This entry searches 15 crystals that contain sulfur for a bulk modulus of 32.5 GPa within 1.0 GPa, calculating one candidate at a time by PET-MAD-S 1.6+D3(BJ) in UPET.

I list the volume per atom of each candidate as found in earlier calculations.

```
candidate           volume per atom (Å³)
GaInS2 (Pm)                         23.6
Li2GaInS4 (I-42m)                   20.7
Mg2Ag4Ge2Te7S (P1)                  29.9
HfS2 (CdI2 type)                    22.4
Bi3SbTe3SeS2 (Cm)                   30.7
Mg2Zn2TeS3 (Pmm2)                   22.9
KYS2 (R-3m)                         25.4
Cd2SbPS6 (Cm)                       23.1
Bi3SbTe3Se2S (Cm)                   30.9
BiSbS2I2 (Pmc2_1)                   30.5
GaS (R3m)                           21.3
Bi4Te3SeS2 (Cm)                     30.6
TiSnSe3S (P3m1)                     23.3
BeCdSeS (R3m)                       20.7
Cd7Se3S4 (R3m)                      26.4
```

Among crystals that contain sulfur, a larger volume per atom has mostly gone with a lower bulk modulus in earlier results. I let this guide which candidate to try.

1. A first calculation, for GaS, gives a bulk modulus of 37.1 GPa.
2. That is too high, so I turn to a crystal with a larger volume per atom: Mg2Zn2TeS3, whose volume per atom is 22.9 Å³. It gives 60.6 GPa.
3. This goes against the rule: Mg2Zn2TeS3 lies further from the target than before. So volume per atom alone does not settle the matter, and I continue. Since the result lies above the target, I choose a candidate with a larger volume per atom. It is Bi3SbTe3Se2S (30.9 Å³), and the result is 31.8 GPa.

So Bi3SbTe3Se2S is the answer, with 31.8 GPa, found in three runs.